## Pressure needed to reach a target lattice parameter c in LiAu2Sb2 (I4/mmm)

The task is to find the pressure at which LiAu2Sb2 (I4/mmm) has a lattice parameter c of 12.532 Å, to within 0.020 Å. The calculations use PET-OMat-S in UPET. Calculations are available only at the following settings: 0, 0.5, 1, 1.5 and 2 GPa.

Run one is made at 0 GPa. It gives 12.398 Å.

Run one used an extreme setting and fell short of the target. With only one direction left to try, 0.5 GPa came next and gave 12.532 Å. That result is close enough to the target of 12.532 Å, and no further runs are needed.